Among crystals of two elements, a crystal with the wanted Young's modulus

We want to find which of 14 crystals of two elements has a Young's modulus of 217.1 GPa, within 9.0 GPa. We calculate the Young's modulus for one candidate at a time with PBE in Quantum ESPRESSO.

From earlier calculations, I already know the volume per atom of every candidate:

| candidate | volume per atom (Å³) |
|---|---|
| Ta2S5 (C2/m) | 31.082 |
| HfRu (CsCl type) | 17.135 |
| CaPd2 (cubic Laves) | 19.359 |
| TaC (zinc blende) | 14.086 |
| TiO2 (rutile) | 10.669 |
| AlIr (CsCl type) | 13.724 |
| LiH (P6_3/mmc) | 9.343 |
| NaI (rock salt) | 34.865 |
| NbZn3 (Cu3Au type) | 15.198 |
| NbMo (CsCl type) | 16.793 |
| MnS (rock salt) | 16.654 |
| AlAs (wurtzite) | 23.554 |
| La3Sn (Cu3Au type) | 32.168 |
| RuO2 (rutile) | 10.620 |

The choice follows a trend from earlier results. In crystals of two elements, the Young's modulus is mostly lower when the volume per atom is larger. We begin the search with NbZn3. Its Young's modulus comes out as 185.4 GPa. The value falls short of the target. We therefore try AlIr, which has a smaller volume per atom of 13.724 Å³, and obtain 237.5 GPa. Since the last value is too high, the next candidate is TaC, with a larger volume per atom of 14.086 Å³. We obtain 218.1 GPa. The result falls within the tolerance, so this is the crystal the search is after.